Finding the biaxial strain in the (100) plane that gives Mg3Al2N4 (C2/c) the wanted band gap

Using PBE in VASP, we look for the biaxial strain in the (100) plane at which the band gap of Mg3Al2N4 (C2/c) equals 2.39 eV to within 0.01 eV. Keep in mind that calculations are available only at 0, +1, +2 and +3 %, so the answer has to be one of these settings.

The first run, at +2 %, gives 2.49 eV. This is too high, and one run does not tell us which way to go. A second run at +1 % gives 2.59 eV. Fitting a straight line to the last two results suggests +3.0 %. Rounding to the nearest available setting, we run +3 % and get 2.39 eV. This meets the target of 2.39 eV within the tolerance, so no further runs are needed.